Selecting a crystal from the crystals that contain zirconium by its band gap

The aim was to identify, among 8 crystals that contain zirconium, a crystal whose band gap is 2.3 eV to within 0.1 eV, with each candidate calculated in turn by r2SCAN in GPAW.

The following table lists the mean atomic mass, already known, for each of the candidates.

| candidate | structure | mean atomic mass (u) |
|---|---|---|
| ZrTi6C2N5 | Cm | 33.75 |
| Zr2TiTa5Si4 | Cmm2 | 103.95 |
| ZrHfNb2N4 | Pmm2 | 63.94 |
| ZrBN2Cl | I-4m2 | 33.10 |
| ZrSi2SnSO7 | Cm | 34.18 |
| KBaZrNbO6 | F-43m | 45.66 |
| ZrHf2CN2 | I4mm | 81.37 |
| BaCaZrTiO6 | P4mm | 41.25 |

In earlier results for crystals that contain zirconium, crystals with a higher mean atomic mass mostly had a smaller band gap, which guides the selection here. The first candidate is ZrHfNb2N4, with a calculated band gap of 0.0 eV. As the result is too low, ZrBN2Cl was taken next because of its lower mean atomic mass, 33.10 u, and it gives 3.0 eV. A linear estimate from the last two results places the target near a mean atomic mass of 40.30 u. The closest remaining candidate is BaCaZrTiO6, with 41.25 u. It gives 2.0 eV. On a linear estimate from the two most recent results, the target corresponds to a mean atomic mass near 38.80 u. The closest remaining candidate is ZrSi2SnSO7, at 34.18 u. Its result is 2.3 eV. This matches the target of 2.3 eV within the tolerance, so this crystal is the one in question.